Search for a prescribed electron affinity among films that contain iodine

r2SCAN calculations in VASP 6.6.1, one candidate at a time, are used to find which of 11 films that contain iodine reaches an electron affinity of 3.745 eV within 0.100 eV.

Previously calculated band gaps of the candidates are given below.

| candidate | crystal structure | film | band gap (eV) |
|---|---|---|---|
| RbI(001) | – | 8 Å, Rb at the surface | 4.5 |
| InI(100) | Cmcm | 4.7 Å | 2.4 |
| KI(001) | – | 8 Å, K at the surface | 4.5 |
| Cd2PI(11-20) | P3m1 | 6.5 Å | 1.8 |
| BiSI(010) | Pnma | 6.3 Å | 1.8 |
| CsBaI3(001) | Pnma | 10.1 Å | 4.2 |
| CsICl2(10-10) | R-3m | 3.6 Å | 3.2 |
| Rb2PtI6(111) | Fm-3m | 19.3 Å | 0.8 |
| Cs2PtI6(111) | Fm-3m | 6.5 Å | 1.2 |
| KIO3(11-20) | R3m | 6.2 Å | 3.9 |
| AuTeI(001) | P2_1/c | 14.3 Å | 1.1 |

Earlier results show that films that contain iodine with a larger band gap mostly have a smaller electron affinity. The selection follows this trend.

First, Rb2PtI6(111) is calculated: 4.936 eV. To lower the result, the next candidate has a larger band gap: Cd2PI(11-20) at 1.8 eV, yielding 3.693 eV. With this result, the crystal matching 3.745 eV is found.